### Which strain along [001] under uniaxial stress brings Ir5Ru (C2/m) to the wanted density?

We calculate the density of Ir5Ru (C2/m) with LDA in VASP 6.6.1 at several values of the strain along [001] under uniaxial stress, and stop when it reaches 21.67 g/cm³ within 0.02 g/cm³. We restrict the search to -3.6, -2.4, -1.2 and 0 %, since the setup allows runs at these settings only.

We begin with a run at 0 %, which gives 21.26 g/cm³. The result so far is too low. Since stretching a crystal usually lowers its density, the search moves to -2.4 %, which gives 21.53 g/cm³. A straight line through the last two runs reaches the target at about -3.6 %. The nearest available setting is -3.6 %, and it gives 21.66 g/cm³. That meets the tolerance, and the search for 21.67 g/cm³ ends here.